**Biaxial strain in the (10-10) plane as a control parameter for the mean nearest-neighbour distance of MgZnSeS (R3m)**

Calculations with AM05 in SIESTA 5.4.2 are used to locate the biaxial strain in the (10-10) plane at which MgZnSeS (R3m) has a mean nearest-neighbour distance of 2.387 Å, within 0.002 Å. Calculations are available only at -2, -1, 0, +1 and +2 %.

At 0 %, the starting point, the value is 2.393 Å. It is known that stretching a crystal usually moves its atoms apart. Given a result that is too high, the search continued with -1 %, which gave 2.384 Å. No available setting meets the tolerance. The results for -1 % and 0 %, which are neighbours, bracket the target of 2.387 Å without reaching it. Of the two, -1 % comes closest at 2.384 Å. Linear interpolation places the target at about -0.7 %.